This workflow looks for the pressure that brings the lattice parameter a of Cr2MoCN2 (Amm2) to 2.651 Å, with a tolerance of 0.001 Å. The calculations use PBEsol in VASP 6.6.1. The set of settings for which runs can be carried out is fixed to 0, 2, 4 and 6 GPa.

The starting point is 0 GPa, and the result there is 2.662 Å. So far the value is too high. It is known that pressure usually shortens the lattice parameters, and this points to 4 GPa as the next setting. The run there returns 2.655 Å. The last two results define a straight line that reaches the target at about 6.3 GPa. Since the closest setting available is 6 GPa, the next run uses it and gives 2.651 Å. That is close enough to the target of 2.651 Å, and the search stops after three runs.